Calculations with SevenNet-l3i5, run in SevenNet 0.13.0, are used to locate the strain along [001] under uniaxial stress at which the uniaxial stress of TiN (rock salt) comes to -8.82 GPa, with a tolerance of 0.80 GPa. Calculations are available at -2, -1, +1 and +2 % and at no other settings.

The search opens with a run at +2 %, which gives 7.35 GPa. The value so far is too high. Since more stretching needs more tensile stress, the next setting is -1 %, which gives -4.30 GPa. Drawing a straight line through the two latest points, one expects the target at roughly -2.2 %. At -2 %, the nearest setting available, the calculation gives -9.27 GPa. With this result inside the tolerance, the search stops here, having taken three runs.